My target is a uniaxial stress of -2.304 GPa for FeCo (Cmmm), with a tolerance of 0.200 GPa. I vary the strain along [001] under uniaxial stress and calculate each setting with PET-OMat-S in UPET 0.3.1. My runs are restricted to -1, -0.5, +0.5 and +1 %.

My first calculation was at +1 %. The result is 2.137 GPa. The value so far was too high. Since more stretching needs more tensile stress, I moved to +0.5 %, on the side this points to, and obtained 1.029 GPa. The linear estimate from the last two runs is about -1.00 %. At -1 %, the nearest setting I can use, the result is -2.251 GPa. Since this is within the tolerance, no further runs were needed.